Which of 10 crystals that contain magnesium has a shear modulus of 90 GPa, to within 2 GPa? Candidates are calculated one after another with MACE-MPA-0 in MACE.

For each candidate, the formation energy is available from earlier work and appears in the table below.

\begin{tabular}{lr}
\hline
candidate & formation energy (eV/atom) \\
\hline
Mg14InSb (P-6m2) & -0.0459 \\
MgZnSe2 (R3m) & -0.9800 \\
RbMgHBr2 (Pmmm) & -1.2505 \\
Mg2HgSeS2 (P3m1) & -0.9643 \\
Mg4CoNi (C222) & -0.0545 \\
MgBe3O4 (Pm) & -2.7436 \\
MgZnO2 (Pmc2\_1) & -2.1769 \\
Mg2ZnPd (P4/mmm) & -0.4287 \\
MgSnPb2Te4 (P2/m) & -0.4865 \\
MgTiTa2O8 (P2) & -3.0664 \\
\hline
\end{tabular}

In earlier results for crystals that contain magnesium, those with a higher formation energy have, for the most part, a lower shear modulus. The selection of candidates takes this into account. Calculated first, Mg4CoNi gives a shear modulus of 24 GPa. Too low. The search turns to MgBe3O4, whose formation energy of -2.7436 eV/atom is lower, and finds 90 GPa. The deviation from the target is within the tolerance, which identifies this crystal as the one sought.